## Finding the biaxial strain in the (10-10) plane that gives LaCuO2 (R-3m) the wanted strain normal to the plane

So, for LaCuO2 (R-3m), we're looking for the biaxial strain in the (10-10) plane where the strain normal to the plane comes out at -0.63 %, within 0.10 %. Each run is an HSE06 calculation in the unnamed code. Here the choice is fixed in advance: a run is possible at -1.6, -0.8, +0.8 and +1.6 % and at no other setting.

First we try -1.6 %, which gives 1.40 %.

Here is the reasoning. The value is too high, and a crystal that is stretched in a plane usually gets thinner across it. Following that, we pick +0.8 % and get -0.68 %. Close enough to -0.63 %, and the search ends after two runs.